This search looks for the biaxial strain in its plane giving GaIn5Se6 (single layer) a band gap of 1.675 eV, with a tolerance of 0.030 eV. Each run is an r2SCAN calculation in GPAW 26.7.0. Worth bearing in mind that runs are limited to -1.5, -0.75, 0, +0.75 and +1.5 %.

We begin at 0 %, which gives 1.885 eV. The value is above the target. With only one point the direction is unknown, so we try -0.75 %, which gives 2.020 eV. The last two runs, joined by a straight line, point to roughly +1.17 %. Running at +1.5 %, the nearest available, gives 1.621 eV. Since the results at 0 % and +1.5 % bracket the target, we try +0.75 %, which lies between them, and get 1.753 eV. Closing this one unmatched. +1.5 % is the closest result (1.621 eV), but like its neighbour it sits outside the tolerance. Since 1.675 eV lies between the results for +0.75 % and +1.5 %, a straight-line estimate puts it at about +1.19 %.